## Search for the biaxial strain in the (001) plane that gives SiGe2Sn3 (Imm2) a target in-plane stress

For SiGe2Sn3 (Imm2), the biaxial strain in the (001) plane is varied until the in-plane stress equals 1.066 GPa within 0.100 GPa. All runs use PBE in VASP. No settings other than -2, -1, +1 and +2 % are available for runs.

At -1 %, the first result is -0.840 GPa.

So far the result is too low. It is known that more stretching needs more tensile stress. The next setting was therefore +2 %, which gave 1.470 GPa.

The target lies between the results at -1 % and +2 %. Next, +1 % is run, between the two, giving 0.771 GPa.

A target of 1.066 GPa falls between the results of the adjacent settings +1 % and +2 %. Both miss the tolerance. The best available is +1 %, at 0.771 GPa. The target is reached at about +1.4 % on a straight line between the two results.